# Search over strain along [001] under uniaxial stress for a given volume per atom of Sn4PbS5 (I4/mmm)

The question is which strain along [001] under uniaxial stress brings the volume per atom of Sn4PbS5 (I4/mmm) to 23.659 Å³, with a tolerance of 0.040 Å³. It is answered with PBEsol calculations in VASP. Results can be obtained for -2, -1, 0, +1 and +2 %, and for no setting in between or beyond.

The search begins at 0 %, which gives 24.047 Å³.

The next run uses -1 % and gives 23.850 Å³. It was chosen because the value so far is too high and stretching a crystal usually gives it more volume.

A linear estimate based on the last two runs gives roughly -2.0 %. The next run uses -2 %, nearest to that, and yields 23.653 Å³.

The value falls inside the tolerance, which ends the search.